The task: find among 13 crystals that contain titanium one whose density of states near the Fermi level is 0.92 states/eV per atom, within 0.02 states/eV per atom. I worked through the candidates one at a time with PBEsol in VASP.

Earlier calculations already give the mean nearest-neighbour distance of each candidate, and I have collected them in the table below.

```
candidate            mean nearest-neighbour distance (Å)
Ti2NClF2 (Pmmm)                                     2.07
TiCuN2 (P6_3/mmc)                                   2.09
TiPtRuSi2 (I-4m2)                                   2.44
TiTaCu2 (Pmmm)                                      2.67
TiMnZnPb (Pmm2)                                     2.65
Ti2GeC (P6_3/mmc)                                   2.26
TiSnSe (P3m1)                                       2.63
TiMoSi2 (Imm2)                                      2.56
TiFeNi3Pd3 (P-4m2)                                  2.56
TiAl2 (P-3m1)                                       2.81
Ti2Ru3W (P4/mmm)                                    2.62
Ti3Zn (Pmm2)                                        2.77
Ti3Ni3Si2Ge (P-62m)                                 2.41
```

To pick the next candidate, I leaned on a pattern seen in earlier results for crystals that contain titanium: where the mean nearest-neighbour distance is larger, the density of states near the Fermi level is mostly higher as well.

I started with TiCuN2, which gives 0.72 states/eV per atom. Falling short of the target, I turned to a crystal with a larger mean nearest-neighbour distance, Ti2GeC at 2.26 Å. It gives 0.39 states/eV per atom. The rule of thumb failed for Ti2GeC, whose result moved away from the target. So the mean nearest-neighbour distance is only part of the picture, and I continued. Since the value is too low, I chose Ti3Zn, with a mean nearest-neighbour distance of 2.77 Å, which is larger. The result is 1.04 states/eV per atom. A linear estimate points to a mean nearest-neighbour distance of roughly 2.68 Å. Among the remaining crystals, TiTaCu2 is closest at 2.67 Å, and its result is 0.93 states/eV per atom. So TiTaCu2 it is, with 0.93 states/eV per atom. That took four runs.